# Selecting from point defects in crystals that contain oxygen by maximum gap near the Fermi level

Which of 11 point defects in crystals that contain oxygen has a maximum gap near the Fermi level of 4.2 eV, within 0.1 eV? We calculate the maximum gap near the Fermi level one candidate at a time with PBEsol in Quantum ESPRESSO 7.5. For each candidate, the change in volume per atom is known from earlier calculations and appears below.

\begin{tabular}{lrrr}
\hline
candidate & crystal structure & defect & change in volume (\%) \\
\hline
Rh2O3 & R-3c & Ni-doped, cell of 40 atoms & -0.8 \\
MnCuO2 & P-1 & Li-doped, cell of 32 atoms & 0.1 \\
MnMoO4 & P2/c & V-doped, cell of 24 atoms & -4.0 \\
Si3GeO8 & C2/m & 11.1\% Al & 1.3 \\
LaYO3 & P3m1 & 25\% Zr & -0.4 \\
MgZnSi2O6 & R3 & Sb-doped, cell of 40 atoms & 6.8 \\
SiO2 & C2 & 6.25\% N & 1.4 \\
MgO & rock salt & 3.7\% Ga & 1.2 \\
GaInO3 & R3c & 25\% Mo & 0.0 \\
HfCdAs2O8 & I-4m2 & Ge-doped, cell of 36 atoms & -0.1 \\
Ta2O5 & Cmmm & 25\% W & -1.1 \\
\hline
\end{tabular}

Among point defects in crystals that contain oxygen, a larger change in volume per atom has mostly gone with a larger maximum gap near the Fermi level in earlier results, which helps us decide what to try.

We start with Si3GeO8 with 11.1% Al, whose maximum gap near the Fermi level comes out as 3.9 eV.

Too low. We move to SiO2 with 6.25% N, whose change in volume per atom is larger at 1.4 %, and get 4.2 eV.

That matches the target of 4.2 eV, so this is the crystal we were looking for, found after two runs.